We search for the strain along [0001] under uniaxial stress at which the mean nearest-neighbour distance of Sc3InN4 (R-3m) equals 2.274 Å within 0.001 Å, using PET-OMat-S in UPET. Runs can only be done at 0, +0.8, +1.6 and +2.4 %. Nothing in between is available.

Starting at +2.4 %, the calculation returns 2.282 Å. We know that stretching a crystal usually moves its atoms apart. With the value so far too high, the next setting to try is +1.6 %. It gives 2.278 Å. From a linear estimate through the last two points, the target lies near +0.80 %. The closest available setting, +0.8 %, yields 2.274 Å. That is close enough to the target of 2.274 Å, so the search stops here after three runs.

The table lists all runs described above, in the order in which they were made.

```
strain (%)  mean nearest-neighbour distance (Å)
2.4                                       2.282
1.6                                       2.278
0.8                                       2.274
```